### Choosing the biaxial strain in the (001) plane for a wanted volume per atom of ReSeS (P-1)

Question: at which biaxial strain in the (001) plane does the volume per atom of ReSeS (P-1) reach 18.81 Å³, within 0.04 Å³? Calculations with PBE+D3(BJ) in VASP answer it. Settings are limited to -2, -1, 0, +1 and +2 %.

The first run, at 0 %, gives 19.01 Å³.

Because stretching a crystal usually gives it more volume, a value that is too high points to -1 % as the next setting. It gives 18.83 Å³. This is within tolerance of the target, so the search ends.